Biaxial strain in the plane normal to [111] and the band gap of GaN (zinc blende): locating a target value

Exercise: at which biaxial strain in the plane normal to [111] does the band gap of GaN (zinc blende) reach 1.28 eV, within 0.03 eV? We answer this with calculations using PBEsol in the unnamed plane-wave code. Only the following settings can be computed: -2.08, -1.67, 0, +0.42, +0.83, +1.25, +1.67, +2.08 and +2.5 %.

We start at +1.67 %. The result is 1.43 eV. Too high. With one point we cannot tell which way to move. So we try +2.5 %. The result is 1.29 eV. This meets the target of 1.28 eV within the tolerance. The search took two runs.